At which pressure does the band gap of BaO (rock salt) come to 1.738 eV, within 0.010 eV? The question is addressed by calculations with LDA, carried out in SIESTA 5.4.2. Because the runs were restricted to 0, 1.5, 3 and 6 GPa, intermediate settings are not considered here.

For the first run, at 6 GPa, the value obtained is 1.458 eV. Because the opening run at the extreme end of the range already produced a value below the target, the search could move in one direction only. At 3 GPa the result was 1.596 eV.

A straight line through the last two runs reaches the target at about -0.1 GPa. The nearest available setting is 0 GPa, which gives 1.743 eV. That value is acceptable, and the search is complete.